### Selecting, from crystals that contain oxygen, a crystal of given maximum atomic spin moment

The question considered here is which of 13 crystals that contain oxygen reaches a maximum atomic spin moment of 2.4 μB to within 0.1 μB. Calculations in VASP with PBEsol address it, candidate by candidate. The density of states near the Fermi level of each candidate is known from earlier calculations and is listed in the following table.

| candidate | DOS within 0.2 eV of the Fermi level (states/eV per atom) |
|---|---|
| TiNbO4 (R-3m) | 0.63 |
| Sr2HfFeO6 (P4/mmm) | 0.31 |
| Ca2MnZnO6 (P4/mmm) | 0.80 |
| Nd2HgSnO6 (P4/mmm) | 0.76 |
| FeHgPb2O4 (P4/mmm) | 0.32 |
| Sr2CaFeO4 (Pmmm) | 0.25 |
| ScTi2BiO6 (P4/mmm) | 0.78 |
| CaRhO3 (Cmcm) | 0.47 |
| Sr2NbRuO6 (I4/m) | 0.33 |
| CoHgO2 (R3m) | 0.57 |
| Cd2FeAgO4 (P2/m) | 0.31 |
| KYIrO4 (I4mm) | 0.66 |
| RuSnPb2O6 (P4/mmm) | 0.35 |

Earlier results for crystals that contain oxygen show that those with a higher density of states near the Fermi level mostly have a smaller maximum atomic spin moment. This tendency guides the choice of candidates here.

For ScTi2BiO6, the first crystal considered, the maximum atomic spin moment comes out as 0.2 μB. The result is below the target, which points to a crystal with a lower density of states near the Fermi level. For RuSnPb2O6, with a density of states near the Fermi level of 0.35 states/eV per atom, the value obtained is 0.8 μB. Since the result falls short of the target, the next candidate is chosen with a lower density of states near the Fermi level. This is Sr2CaFeO4, with a density of states near the Fermi level of 0.25 states/eV per atom, and its calculation yields 2.9 μB. To lower the result, a candidate with a higher density of states near the Fermi level is selected, namely Sr2NbRuO6 (0.33 states/eV per atom). It yields 0.7 μB. This value is too low, so a crystal with a lower density of states near the Fermi level is considered next: Cd2FeAgO4, whose density of states near the Fermi level is 0.31 states/eV per atom. It gives 3.5 μB. This value is too high, so a crystal with a higher density of states near the Fermi level is considered next: FeHgPb2O4, whose density of states near the Fermi level is 0.32 states/eV per atom. It gives 2.5 μB. As this value is within the tolerance of the target, the search is concluded, and this crystal is the one sought.